A target minimum direct gap: choosing among crystals that contain tin

Suppose we need a minimum direct gap of 1.285 eV, within 0.200 eV, and have 12 crystals that contain tin to choose from. Using HSEsol in the unnamed plane-wave code, we calculate the minimum direct gap of one candidate after another. Before these calculations, the structures had been relaxed with a different method, PBE. We already have the mean atomic mass for all of them, as listed below.

| candidate | structure | mean atomic mass (u) |
|---|---|---|
| Sr2HfSnO6 | P4/mmm | 56.8 |
| Mg2SiSnO6 | R3 | 29.1 |
| CaSnB2O6 | R-3 | 27.6 |
| Cd3Sn3Se5S | P3m1 | 93.4 |
| SnSeO5 | Pnma | 39.7 |
| SnPb3Se2S2 | Pmmm | 120.3 |
| TiSi2SnO8 | Cmmm | 29.2 |
| SnPbO3 | cubic perovskite | 74.8 |
| ZrSn3O8 | P2 | 47.9 |
| MgSnO3 | R-3 | 38.2 |
| MgSnB2O6 | R-3 | 26.1 |
| Si2GeSnO8 | Cmmm | 31.3 |

For crystals that contain tin, earlier results suggest that the minimum direct gap is mostly smaller when the mean atomic mass is higher. We let this guide the search.

The calculation for ZrSn3O8, the first candidate, gives 3.761 eV. The result is above the target, so we move to a higher mean atomic mass. The crystal Cd3Sn3Se5S, at 93.4 u, gives 1.407 eV. That is close enough to the target of 1.285 eV, so this crystal is the answer.